Target: a band gap of 1.14 eV ± 0.04 eV for Zn2Hg2TeSe2S (R3m). Runs with PBE in VASP vary the thickness of a film with (11-20) faces until the target is met. Runs are possible only at 4.3, 6.4, 8.6 and 10.7 Å.

At 4.3 Å, the first result is 1.67 eV. The opening run takes an extreme setting. Its value comes out too high, so only the settings on one side stay in play. Next is 8.6 Å, which gives 1.05 eV.

The target falls between the values at 4.3 Å and 8.6 Å. A run at 6.4 Å, which lies between them, gives 1.14 eV. The result is close enough to the target of 1.14 eV. The search stops here.